At what pressure does MgTe (P4_2/mnm) reach a density of 3.586 g/cm³, within 0.010 g/cm³? I addressed this with a series of optB88-vdW calculations in CP2K. Calculations can be carried out only at the following settings: 0, 0.5, 1 and 1.5 GPa.

My first run used 0 GPa and gave a value of 3.451 g/cm³.

The value obtained so far was too low. Since pressure raises the density, I chose 1 GPa as the next setting, which gave 3.565 g/cm³.

The result approached the target but did not reach it. Going on to 1.5 GPa gave 3.622 g/cm³.

No available setting reached the target. The neighbouring settings 1 GPa and 1.5 GPa gave results on either side of 3.586 g/cm³, but neither fell within the tolerance. The closer of the two was 1 GPa, with 3.565 g/cm³, and a linear interpolation between them places the target at about 1.18 GPa.